### Finding the biaxial strain in the (0001) plane that gives AlBN2 (R3m) the wanted band gap

For AlBN2 (R3m), we search for the biaxial strain in the (0001) plane that gives a band gap of 2.973 eV, within 0.020 eV. Each run uses PBEsol in Quantum ESPRESSO. The workflow accepts only -1.5, 0, +1.5 and +3 % as settings, so the answer has to come from this list.

At 0 %, the first calculation yields 2.781 eV.

Since the value is too low and one point gives no direction, we add a run at -1.5 %, which yields 2.595 eV.

Fitting a straight line to the last two runs puts the target near +1.5 %. We take +1.5 %, the closest setting, which yields 2.906 eV.

We keep going the same way and try +3 %, which gives 2.975 eV.

This meets the target of 2.973 eV within the tolerance, which ends the search after four runs.

Exactly 2.973 eV would come at about +2.96 %, by interpolation between the runs.